# A search of crystals of space group I-4 for a given band gap

The task is to find a crystal with a band gap of 1.24 eV, within 0.06 eV, among 9 crystals of space group I-4. The band gap of each candidate is computed separately with LDA in CP2K 2026.2.

Earlier calculations give the following values of formation energy for the candidates.

```
candidate,formation energy (eV/atom)
Si4PbC5,0.12
In2HgTe4,-0.29
MgAlGaSe4,-0.86
MgCdSn2P4,-0.18
GaAg2BSe4,-0.23
YInAg2S4,-0.88
ZnCdSn2Sb4,-0.01
Si9Ge,0.00
ScAl2InN4,-1.40
```

In earlier results for crystals of space group I-4, crystals with a higher formation energy mostly have a smaller band gap. This rule, which applies to crystals of space group I-4, directs the search.

We begin with Si9Ge and obtain 0.51 eV. The result falls short of the target. We therefore choose In2HgTe4, whose formation energy is lower (-0.29 eV/atom), and obtain 0.51 eV. The result is below target, so a lower formation energy is called for. YInAg2S4 has -0.88 eV/atom and comes out at 1.25 eV. Since this agrees with the target 1.24 eV, the crystal sought has been found.